This part of the work searches over pressure for PbO2 (rutile) until its density matches 9.28 g/cm³ to within 0.01 g/cm³, using PBEsol calculations in the unnamed plane-wave code. Runs are only possible at -2, -1, 0, 0.3, 0.7, 1.5, 3, 5 and 7.5 GPa.

First up is the run at 0 GPa, which gives 9.32 g/cm³. So far the result is too high. Since pressure raises the density, we moved to -2 GPa next, and that gave 9.17 g/cm³.

A straight line through the last two runs reaches the target at about -0.53 GPa. The nearest setting we can use is -1 GPa, which gives 9.25 g/cm³. This search finds no suitable setting. The results for -1 GPa and 0 GPa, which are neighbours, enclose 9.28 g/cm³ without either falling inside the tolerance. -1 GPa gets closest, with 9.25 g/cm³, and a linear interpolation suggests about -0.57 GPa would be needed.